Tuning the volume per atom of CdSe (wurtzite) by biaxial strain in the (0001) plane

To establish the biaxial strain in the (0001) plane at which the volume per atom of CdSe (wurtzite) equaled 30.26 Å³ to within 0.04 Å³, a series of PBE calculations was run in the unnamed code. Only the settings -0.75, 0, +0.75 and +1.5 % were available for the calculations.

A first calculation was performed at 0 % and yielded 29.76 Å³. The value obtained so far was too low. Since stretching a crystal usually gives it more volume, the search moved to +0.75 %, which gave 30.02 Å³. A straight line through the last two runs reached the target at about +1.44 %. The nearest available setting, +1.5 %, gave 30.27 Å³. The result was accordingly accepted as matching the target of 30.26 Å³, and the search was stopped.